## Picking out one of the crystals that contain barium by its elastic constant C33

Among 10 crystals that contain barium, we look for one with an elastic constant C33 of 57.2 GPa, within 10.0 GPa. We calculate candidates one by one with PBE in GPAW 26.7.0. Earlier calculations give the formation energy of each candidate:

```json
[
  {"candidate": "BaAuBi", "structure": "P6_3/mmc", "formation energy (eV/atom)": -0.820},
  {"candidate": "BaSrZr2O6", "structure": "P4/mmm", "formation energy (eV/atom)": -3.275},
  {"candidate": "BaSrHf2O6", "structure": "P4/mmm", "formation energy (eV/atom)": -3.299},
  {"candidate": "Ba2ZrTiO6", "structure": "P4mm", "formation energy (eV/atom)": -3.161},
  {"candidate": "Ba2O3", "structure": "I4_1md", "formation energy (eV/atom)": -2.042},
  {"candidate": "BaCd2Sb2", "structure": "P-3m1", "formation energy (eV/atom)": -0.553},
  {"candidate": "Ba3ZnP2S", "structure": "P4/mmm", "formation energy (eV/atom)": -1.225},
  {"candidate": "BaAgBi", "structure": "P6_3/mmc", "formation energy (eV/atom)": -0.678},
  {"candidate": "BaPbF4", "structure": "R-3m", "formation energy (eV/atom)": -3.101},
  {"candidate": "Ba2TiPbO6", "structure": "P4mm", "formation energy (eV/atom)": -2.364}
]
```

Earlier results for crystals that contain barium show that those with a higher formation energy mostly have a lower elastic constant C33. We use this to guide the choice.

The first candidate is Ba2O3. It gives 104.0 GPa.

That is too high, so we turn to a crystal with a higher formation energy: Ba3ZnP2S, with −1.225 eV/atom. It gives 86.8 GPa.

Since the value lies above the target, we move to a higher formation energy and take BaAuBi, at −0.820 eV/atom. It yields 48.0 GPa.

This is the crystal we are looking for, so the search stops here.